Calculations with revPBE+D3, carried out in GPAW 26.7.0, are used to find the share of B replaced by Al that brings the density of BP (zinc blende) to 3.0 g/cm³, within 0.1 g/cm³. Runs exist for 0, 25, 50, 75 and 100 % only.

The search begins at 100 %, with a result of 2.3 g/cm³.
Too low a value at the very first setting, which lies at one end of the range, leaves settings on one side only. Of these, 75 % is tried next and gives 2.5 g/cm³.
A further step in the same direction, to 50 %, returns 2.6 g/cm³.
The direction was right but the step too small. At 25 %, further on, the result is 2.7 g/cm³.
Moving further in the same direction, to 0 %, gives 3.0 g/cm³.
Here the result is close enough to 3.0 g/cm³ to fall within the tolerance, which ends the search.

The table below gives every run in the sequence in which it was performed.

```
share replaced (%)	density (g/cm³)
100	2.3
75	2.5
50	2.6
25	2.7
0	3.0
```